There are 9 crystals of space group P-6m2 to choose from, and the aim is a transverse speed of sound of 1.9 km/s, within 0.1 km/s. Each candidate's transverse speed of sound is computed separately at the PET-MAD-S 1.6 level in UPET. Previous calculations provide the volume per atom for all of the candidates. These values are given below.

\begin{tabular}{lr}
\hline
candidate & volume per atom (Å³) \\
\hline
K2Be2SbAs & 25.26 \\
Ti4AlInN2 & 13.78 \\
Cr2CO & 8.36 \\
ZrHf3Nb4N8 & 11.12 \\
Ba2AuPtAs2 & 26.70 \\
Na2Be2SbAs & 20.93 \\
KSr2AsCl2 & 31.70 \\
Li2Be2SbAs & 17.73 \\
HfAlN2F & 11.30 \\
\hline
\end{tabular}

Earlier results for crystals of space group P-6m2 show that those with a larger volume per atom mostly have a lower transverse speed of sound, and this guides the choice of candidate.

First in line is ZrHf3Nb4N8, with a calculated transverse speed of sound of 4.2 km/s. As the result exceeds the target, the next candidate should have a larger volume per atom. Ba2AuPtAs2, with 26.70 Å³, yields 1.9 km/s. This crystal therefore meets the requirement, and the search is complete.